## Search for the isotropic strain that gives BaTiO3 (cubic perovskite) a target pressure

At which isotropic strain does BaTiO3 (cubic perovskite) have a pressure of 20.2 GPa? A deviation of up to 0.8 GPa is accepted. The search uses PBEsol calculations run in the unnamed plane-wave code. Only the settings -3, -2.4, -1.8, -1.2 and −0.6 % are available for runs.

Run 1: −0.6 %. Result: 3.4 GPa.

The current value is too low. It is known that compressing the lattice raises the pressure. The next setting is chosen on that basis. The run uses −1.2 %. It gives 7.1 GPa.

Drawing a straight line through the last two runs puts the target at about −3.32 %. The run is made at −3 %, as close as possible. It gives 20.2 GPa.

This matches the target of 20.2 GPa closely enough. The search ends.